**Finding the share of P replaced by As that gives InP (zinc blende) a target mean nearest-neighbour distance**

This search asks at which share of P replaced by As the mean nearest-neighbour distance of InP (zinc blende) reaches 2.5739 Å, within 0.0040 Å. r2SCAN calculations in the unnamed code answer it. The data set contains runs at 0, 25, 50, 75 and 100 % only.

A first run at 75 % returns 2.6018 Å. Since the value is too high and one run gives no direction, the next run goes to 100 %. It returns 2.6447 Å. A linear estimate from the last two runs puts the target near 59 %. We run at 50 %, the closest setting available, and obtain 2.5874 Å. The value moves toward the target without reaching it. We continue to 25 % and obtain 2.5727 Å. The result is close enough to the target, and no further run is needed. Interpolating between runs puts exactly 2.5739 Å at about 27.0 %.